The lattice parameter a of TaVSi2As2 (P4mm) and the share of As replaced by P needed to hit the target

The question was what share of As replaced by P brings the lattice parameter a of TaVSi2As2 (P4mm) to 3.42 Å, give or take 0.01 Å. I searched for the answer with HSE06 in the unnamed code. Runs are possible only at 0, 25, 50, 75 and 100 %.

Starting at 75 %, I got a value of 3.38 Å. That is too low, and from one run I couldn't tell which way to go, so I tried 100 % next. It gave 3.35 Å.

The last two runs, joined by a straight line, point to about 42 %. I went with 50 %, the closest I could do, which gave 3.40 Å. From a linear estimate based on the last two results, the target should lie near 30 %. I ran the closest available setting, 25 %, and got 3.42 Å. Close enough to the target, so I stopped here.